The aim is to find the biaxial strain in the (0001) plane at which ScBe5 (P6/mmm) has a mean nearest-neighbour distance of 2.2568 Å, to within 0.0005 Å. I use r2SCAN in GPAW 26.7.0. The settings I can compute are limited to -1.5, -1, -0.5 and 0 %.

Starting at 0 %, I get 2.2659 Å.

My current result is too high, and stretching a crystal usually moves its atoms apart. I therefore chose −0.5 % and obtained 2.2626 Å.

A straight line through the last two runs reaches the target at about −1.38 %. The nearest available setting is −1.5 %, which gives 2.2565 Å.

This result lies within the tolerance of the target, and I stop after three runs.

Table of runs, in order of execution:

| strain (%) | mean nearest-neighbour distance (Å) |
|---|---|
| 0 | 2.2659 |
| −0.5 | 2.2626 |
| −1.5 | 2.2565 |